# Finding a crystal with a given ionisation energy among films with (010) faces

This section identifies which of 11 films with (010) faces has an ionisation energy of 5.592 eV, within 0.080 eV. We calculated candidates one by one with r2SCAN in VASP 6.6.1.

Earlier calculations give the band gap of every candidate. These values are listed below.

```
candidate      crystal structure    film  band gap (eV)
Zn5Te4Se(010)                 Cm   8.5 Å          2.311
Li2TiO3(010)                C2/c   4.3 Å          2.631
PbTe(010)              NiAs type  11.6 Å          0.664
MgV2O6(010)                 C2/m   3.5 Å          2.878
Ga3Sb2P(010)                Imm2  12.5 Å          0.502
CaH2(010)                   Pnma   5.4 Å          3.896
SiO2(010)                     Cc  13.1 Å          2.316
Cd5Se2S3(010)                 Cm   4.2 Å          2.407
Al4As3P(010)                  Cm   4.0 Å          2.401
PbSnS2(010)                 Amm2  10.3 Å          1.186
CdP2(010)                 Pna2_1   8.2 Å          0.891
```

Among films with (010) faces, a larger band gap mostly goes with a higher ionisation energy, according to earlier results. This trend guided the search.

Cd5Se2S3(010) was calculated first. It gives 6.120 eV. To lower the result, we chose Zn5Te4Se(010), whose band gap is smaller (2.311 eV). This gives 5.539 eV. The result lies within the tolerance. This crystal is the one sought for a target of 5.592 eV, found after two runs.